**Screening crystals of space group P3m1 for a target transverse speed of sound**

Aim: find which of 16 crystals of space group P3m1 has a transverse speed of sound of 2.2 km/s, within 0.1 km/s. The transverse speed of sound is calculated with SevenNet-l3i5 in SevenNet 0.13.0, one candidate at a time.

The candidates, with their known mean atomic mass:

| candidate | mean atomic mass (u) |
|---|---|
| Ga2CO | 42 |
| HfTiCN | 63 |
| Tl2CO | 109 |
| Ga2InAs2N | 70 |
| Al7Co4Rh3 | 52 |
| HfSiC2 | 58 |
| Si3Sn5 | 85 |
| Ta2VCN2 | 75 |
| Ta2NbCN2 | 82 |
| MgCd2Hg3Se6 | 110 |
| In2CO | 64 |
| Ta2WCN2 | 98 |
| Ti2NbCN2 | 38 |
| TaSiC2 | 58 |
| ZnCuTe2 | 96 |
| ScTaInC | 88 |

The choice uses a trend seen before in crystals of space group P3m1. Crystals of this kind with a higher mean atomic mass mostly have a lower transverse speed of sound.

Run 1 is for HfTiCN. It gives 3.6 km/s. Too high. So the next candidate has a higher mean atomic mass. This is Ta2WCN2, at 98 u. Result: 3.3 km/s. This is too high. The next choice is MgCd2Hg3Se6, whose mean atomic mass is higher, at 110 u. It gives 1.5 km/s. A straight line through the last two results puts the target at a mean atomic mass of about 105 u. Closest among those left is Tl2CO (109 u), which gives 1.6 km/s. Result: no match found. The target was 2.2 km/s. The search rule and the completed runs place the expected mean atomic mass between 98 u and 109 u. None of the remaining candidates falls in that interval. Closest value: 1.6 km/s, for Tl2CO.